### Selection of a crystal from titanium-doped crystals by its substitution energy

A substitution energy of -0.429 eV, with a tolerance of 0.090 eV, is to be found among 14 titanium-doped crystals. Each candidate is calculated separately with SevenNet-0 in SevenNet 0.13.0. The following table lists the previously calculated change in volume per atom of each candidate.

| candidate | crystal structure | defect | change in volume (%) |
|---|---|---|---|
| Ta3Ru5B2 | P4/mbm | Ti-doped, cell of 40 atoms | -0.680 |
| LiMoC2 | R-3m | Ti-doped, cell of 28 atoms | 0.039 |
| NbCo2 | cubic Laves | Ti-doped, cell of 24 atoms | -0.556 |
| Zr2CN | R-3m | Ti-doped, cell of 28 atoms | -1.309 |
| TaWN2 | Pmm2 | Ti-doped, cell of 32 atoms | -0.789 |
| YSc2N3 | Pmmm | Ti-doped, cell of 24 atoms | -4.092 |
| YInN2 | Imm2 | Ti-doped, cell of 32 atoms | -1.967 |
| Ga2InP3 | P3m1 | Ti-doped, cell of 24 atoms | 0.656 |
| Nb4VC2N3 | P-6m2 | Ti-doped, cell of 40 atoms | 0.229 |
| ZrHf3N4 | Pm-3m | Ti-doped, cell of 32 atoms | -1.236 |
| Ba2ScNbO6 | Fm-3m | Ti-doped, cell of 40 atoms | -1.350 |
| WSi2 | I4/mmm | Ti-doped, cell of 27 atoms | 0.317 |
| Hf4WC5 | R-3m | Ti-doped, cell of 30 atoms | -1.107 |
| WGe2 | Immm | Ti-doped, +0.8% biaxial strain in the (100) plane, cell of 27 atoms | 0.304 |

The choice was guided by a trend seen in earlier results for titanium-doped crystals: a larger change in volume per atom mostly comes with a lower substitution energy. For Ti-doped Nb4VC2N3, taken as the first candidate, -0.569 eV is obtained. Too low a value is obtained, so the search moves to a smaller change in volume per atom. Ti-doped NbCo2, at -0.556 %, gives -0.486 eV. With the target of -0.429 eV matched within tolerance, the search ends at this crystal after two runs.